### Finding the biaxial strain in the (100) plane that gives WMo (Cmmm) a chosen mean nearest-neighbour distance

Here we search for the biaxial strain in the (100) plane that brings the mean nearest-neighbour distance of WMo (Cmmm) to 2.752 Å, to within 0.001 Å. Each trial is a calculation with CHGNet 0.3.0 in the chgnet package. Only 0, +0.8, +1.6 and +2.4 % are available as settings for the runs, and any answer must be chosen from among them.

At 0 %, the starting point of the search, the result is 2.749 Å. With a value that is too low, we can use what physics tells us to pick the next setting. In this case stretching a crystal usually moves its atoms apart, which points toward +1.6 %, and that setting gives 2.757 Å. A linear estimate from the last two runs points to roughly +0.60 %. The nearest setting we can use is +0.8 %, which gives 2.753 Å. The result lies within the tolerance, which means the search is finished. Reaching 2.752 Å took three runs.